Calculations with r2SCAN in GPAW 26.7.0 are used to find a pressure for Al2BN3 (P6_3mc). At that setting, the mean nearest-neighbour distance should equal 1.712 Å within 0.001 Å. Only the settings 0, 4, 8 and 12 GPa can be computed. Values between them are not available.

At 0 GPa, the starting point, the value is 1.719 Å.

So far the result is too high. It is known that pressure usually brings the atoms closer together. The search therefore moves to 4 GPa. The value there is 1.711 Å. The run at 4 GPa gives 1.711 Å, which meets the target of 1.712 Å. This required two runs.